The task is to find which of 12 crystals that contain mercury has an elastic constant C12 of 41 GPa, within 1 GPa. The elastic constant C12 is calculated one candidate at a time with PBEsol in the unnamed plane-wave code.

Earlier calculations give the mean nearest-neighbour distance for every candidate, listed here:

\begin{tabular}{lrr}
\hline
candidate & structure & mean nearest-neighbour distance (Å) \\
\hline
Zn3HgTe4 & P6\_3mc & 2.651 \\
Ac2ZnHg & Heusler & 3.387 \\
GaCuHg2Se4 & I-4 & 2.456 \\
Ga2HgTe4 & I-42m & 2.675 \\
Hg3TeS2 & P3m1 & 2.580 \\
Cu2HgSiTe4 & I-42m & 2.578 \\
Ba2FeHgS4 & P4/mmm & 2.515 \\
InAgHg2Te4 & I-42m & 2.771 \\
Mg2ZnHgTe4 & I-42m & 2.696 \\
GaHg3N & Pm-3m & 2.537 \\
Ag2HgGeSe4 & I-42m & 2.483 \\
MgHg4S5 & I-4m2 & 2.515 \\
\hline
\end{tabular}

The choice is guided by earlier results for crystals that contain mercury: in those, a larger mean nearest-neighbour distance mostly came with a lower elastic constant C12.

For the first run I took Mg2ZnHgTe4, and the result is 35 GPa.

The result is below the target. I therefore moved to a crystal with a smaller mean nearest-neighbour distance, namely Ag2HgGeSe4 (2.483 Å), which gives 50 GPa.

Drawing a straight line through the last two points, the target should lie near a mean nearest-neighbour distance of 2.611 Å. The closest remaining candidate is Hg3TeS2 at 2.580 Å, which gives 41 GPa.

That is close enough to 41 GPa, so the search stops with this crystal.